# Minimum direct gap of Si3N4 (I-43d) as a function of biaxial strain in the (001) plane

This entry tracks a search over biaxial strain in the (001) plane for Si3N4 (I-43d). The target is a minimum direct gap of 4.114 eV within 0.020 eV, and each run uses PBE in VASP. Of all possible settings, only 0, +1, +2 and +3 % can be used in a run.

A first run is made at +2 % and gives 4.073 eV. Below target so far. To find out which way to go, the next run is at +3 % and gives 3.986 eV.

That step went the wrong way, so the next run is on the other side, at 0 %. It gives 4.213 eV. From the last two runs, a linear estimate gives roughly +1.3 %. The closest setting that can be run is +1 %, and it yields 4.163 eV. Neither +1 % nor +2 % comes within tolerance of the target, although the two neighbours bracket 4.114 eV. Of the two, +2 % is closer, at 4.073 eV. By linear interpolation the target would sit at about +1.5 %.